**Share of S replaced by P and the density of states near the Fermi level of YS (rock salt)**

At which share of S replaced by P does the density of states near the Fermi level of YS (rock salt) reach 0.231 states/eV per atom, within 0.020 states/eV per atom? Calculations with PBEsol in CP2K answer this. Only the settings 0, 25, 50 and 75 % are available for runs.

First, a run at 75 %. It gives 0.196 states/eV per atom. The search started from an extreme setting. That run gave a value that was too low. All remaining settings therefore lie on one side. The next choice was 50 %, which gave 0.291 states/eV per atom. No setting meets the target of 0.231 states/eV per atom. It falls between the results for 50 % and 75 %, which are neighbours. Both miss the tolerance. 75 % comes closest, at 0.196 states/eV per atom. Linear interpolation places the target near 66 %.